The question is which of 10 crystals that contain lead has a density of states near the Fermi level of 0.13 states/eV per atom, within 0.01 states/eV per atom. The density of states near the Fermi level is calculated with PBE in VASP 6.6.1, one candidate at a time. Structures came from an earlier relaxation with r2SCAN. The table lists the known mean atomic mass for each candidate.

```
candidate             mean atomic mass (u)
Cd2SnPbS4 (Cmmm)                      84.9
AgAuPb3 (C2)                         185.3
Ge5Pb3 (Pm)                          123.1
Hg2SnPbS4 (Cmmm)                     106.9
Si7Pb (R3m)                           50.5
Si5Pb3 (Pmm2)                         95.3
GeSnPb3 (Cm)                         162.6
Cd3PbS4 (Pm-3m)                       84.1
BePbTeC (I2_12_12_1)                  89.0
Si3Ge2PbC2 (Amm2)                     57.6
```

Among crystals that contain lead, a higher mean atomic mass mostly goes with a higher density of states near the Fermi level, at least in earlier results. That is a useful guide here.

I began with Cd2SnPbS4 and got a density of states near the Fermi level of 0.17 states/eV per atom. That is too high, so a crystal with a lower mean atomic mass comes next: Si3Ge2PbC2, whose mean atomic mass is 57.6 u. It gives 0.24 states/eV per atom. Here Si3Ge2PbC2 breaks the rule of thumb, moving away from the target, so more than mean atomic mass matters. Since the result is above the target, I picked Si7Pb, with a lower mean atomic mass of 50.5 u, and got 0.13 states/eV per atom. With that, the search is over, since this crystal meets the target within tolerance.